## Finding the strain along [1-100] under uniaxial stress that gives WSe2 (P6_3/mmc) a chosen volume per atom

The task is to find the strain along [1-100] under uniaxial stress at which WSe2 (P6_3/mmc) has a volume per atom of 18.99 Å³, within 0.02 Å³, using GFN1-xTB in tblite. Calculations are available only at -1, 0, +1 and +2 %.

A first run at −1 % yields 18.71 Å³.

So far the result is too low, and stretching a crystal usually gives it more volume. The search therefore continues with +1 %, giving 18.99 Å³.

That lies close enough to the target of 18.99 Å³, and the search stops here.